Among 14 crystals that contain oxygen, a crystal is sought whose band gap is 1.57 eV ± 0.20 eV. Candidates are calculated one by one with AM05 in Quantum ESPRESSO. Crystal structures were relaxed beforehand with PBEsol.

For every candidate the mean atomic mass is available in advance:

| candidate | structure | mean atomic mass (u) |
|---|---|---|
| AlIn3O6 | R3 | 46.7 |
| HfSi2O6 | C222 | 36.7 |
| Sc2Ti2O7 | C2/m | 27.1 |
| BeCo3O4 | I-42m | 31.2 |
| K2IClO6 | Pm | 33.7 |
| HfTiO4 | P4/nbm | 48.4 |
| TiAlBi2O6 | P4/mmm | 58.9 |
| LaFeO3 | cubic perovskite | 48.6 |
| La2SeO2 | P-3m1 | 77.8 |
| InHgH2O2 | C2 | 58.2 |
| ZrNbPb2O6 | P4mm | 69.5 |
| GaInO3 | P6_3/mmc | 46.5 |
| SiO2 | P4_12_12 | 20.0 |
| BaPbO3 | Imma | 78.5 |

The choice is guided by earlier results for crystals that contain oxygen, in which a higher mean atomic mass was mostly accompanied by a smaller band gap. Starting with TiAlBi2O6, the calculated band gap is 0.00 eV. Since the value lies below the target, AlIn3O6 is chosen for its lower mean atomic mass of 46.7 u. It yields 1.72 eV. This crystal is the one sought, and the search ends after two runs.